At which biaxial strain in the (110) plane does the minimum direct gap of Cd2TeS (P-4m2) reach 1.047 eV, within 0.005 eV? I answer this with HSE06@PBE calculations in GPAW. The geometries come from an earlier relaxation with PBE. Available settings: 0, +0.5, +1 and +1.5 %. Calculations at other settings are not possible.

The first run, at 0 %, gives 1.138 eV. My first run used the setting at one end of the range, and its result came out too high. That leaves only settings on one side, so I ran +0.5 % next, which gives 1.106 eV. Fitting a straight line to the last two runs, I expect the target near +1.42 %. The run at +1.5 %, the nearest option, gives 1.044 eV. This result lies within the tolerance of the target, and I stop after three runs.